Selection by density from crystals that contain oxygen

Target: density of 6.074 g/cm³ (tolerance 0.300 g/cm³). Candidates: 14 crystals that contain oxygen. Method: LDA, SIESTA, one candidate per run.

Known values of mean atomic mass for all candidates:

```
candidate   structure  mean atomic mass (u)
SiCO4            P321                 17.35
Pb2SeO          P-4m2                127.34
AlInCu2O4        C2/m                 41.61
LiAlC2O6          R-3                 15.39
SrAsNO2        P4/mmm                 41.71
Zn2Al3InO8       R-3m                 32.47
LiGeBO4           I-4                 22.05
VSn3O8           Immm                 44.59
LiNbO3            R-3                 29.57
HfTaO4         P2_1/c                 70.57
Li3PO4         Pmn2_1                 14.47
CaCd3O4         Pm-3m                 55.16
MgO          P4_2/mnm                 20.15
Mg4HfSiO8       F-43m                 30.84
```

Trend used for selection, valid for crystals that contain oxygen: a higher mean atomic mass usually goes with a higher density, according to earlier results.

1. The search starts with CaCd3O4, which gives 7.227 g/cm³.
2. The result exceeds the target. The next choice, AlInCu2O4, has a lower mean atomic mass of 41.61 u and gives 6.043 g/cm³.

The result matches 6.074 g/cm³, so this crystal is the one sought. The search ends after two runs.